Which of 11 crystals of space group C2/m that contain gold has a maximum atomic spin moment of 7.15 μB, within 0.20 μB? To answer this, the maximum atomic spin moment is computed with PBE+U, using VASP 6.6.1, for one candidate at a time. For each candidate, the volume per atom has already been calculated. These values are given in the table that follows.

| candidate | volume per atom (Å³) |
|---|---|
| V2CrAu3O6 | 12.84 |
| Sr2GdAu5S6 | 22.63 |
| Hf2MnAu2F14 | 15.73 |
| Gd3CoAu | 25.20 |
| GdIn6Au6 | 21.66 |
| Li3Cr2AuO6 | 9.90 |
| V2Ni2Au2O11 | 12.54 |
| Zr2FeAuF11 | 15.76 |
| Zr2MnAu2F14 | 15.94 |
| Hf2FeAuF11 | 15.51 |
| V4AuO10 | 12.35 |

The choice is guided by earlier results for crystals of space group C2/m that contain gold, in which a larger volume per atom was mostly accompanied by a larger maximum atomic spin moment.

The calculation for Zr2FeAuF11, the first candidate, gives 3.80 μB. Because the last result is too low, the search moves to a crystal with a larger volume per atom, namely Sr2GdAu5S6 (22.63 Å³). The result is 6.86 μB. This is too low, so the next candidate should have a larger volume per atom: Gd3CoAu, with 25.20 Å³. It gives 7.09 μB. This crystal meets the target of 7.15 μB within the tolerance, and the search ends after three runs.